We looked for the biaxial strain in the (0001) plane at which GaIn3O6 (R3) has a density of 6.770 g/cm³, to within 0.010 g/cm³, using PET-OMat-S in UPET 0.3.1. Calculations could be set up at -1.5, -0.75, 0, +0.75 and +1.5 % and at no other settings.

The search began at 0 %. The result was 6.826 g/cm³. Because stretching a crystal usually lowers its density and the last result was too high, the next setting followed directly: +1.5 %. Its run gave 6.717 g/cm³. From a linear estimate through the last two runs, the target lay at about +0.77 %. We ran the nearest available setting, +0.75 %, and got 6.774 g/cm³. This was within the tolerance, so the search ended after three runs.